Among 12 crystals of the CdI2 type, we look for one whose lattice parameter c comes to 6.8660 Å, allowing 0.0800 Å. The lattice parameter c is obtained with r2SCAN+D3(BJ) in VASP, candidate by candidate. The following table gives the mean atomic mass, known already, for all candidates.

| candidate | mean atomic mass (u) |
|---|---|
| GeO2 | 34.88 |
| HfO2 | 70.16 |
| TiSe2 | 68.60 |
| ZrS2 | 51.78 |
| RuS2 | 55.06 |
| VTe2 | 102.05 |
| BaI2 | 130.38 |
| NaGe2 | 56.08 |
| GeS2 | 45.58 |
| SnO2 | 50.24 |
| NbS2 | 52.34 |
| MgBr2 | 61.37 |

In the search that follows, one guide is the trend seen earlier for crystals of the CdI2 type: where the mean atomic mass is higher, the lattice parameter c is mostly larger as well.

1. A first calculation, for TiSe2, yields a lattice parameter c of 6.0342 Å.
2. With the last value too low, VTe2 is taken next, as its mean atomic mass (102.05 u) is higher. The calculation yields 6.4920 Å.
3. A linear estimate from the two latest results places the target near a mean atomic mass of 129.38 u. Among the remaining candidates, BaI2 (130.38 u) is closest, and its result is 6.8404 Å.

The crystal sought is therefore this one, found within the tolerance of the target after three runs.